Which biaxial strain in the (100) plane brings the maximum zone-centre phonon frequency without LO shift of BC2N (Pmm2) to 1286 cm⁻¹, within 4 cm⁻¹, can be answered with PBE calculations in VASP, and that is what was done here. The calculations can only be done at -2.25, -1.5, -0.75 and 0 %, not at values in between.

A first calculation at 0 % comes out at 1214 cm⁻¹. The first run used the setting at the very end of the range, and its result was too low, so the search continued with the settings on the only side left, beginning with -1.5 %. It gave 1259 cm⁻¹. A linear estimate from the last two results points to roughly -2.40 %. Running at -2.25 %, the nearest setting to that, gives 1286 cm⁻¹. That meets the target within the tolerance, so we can stop here.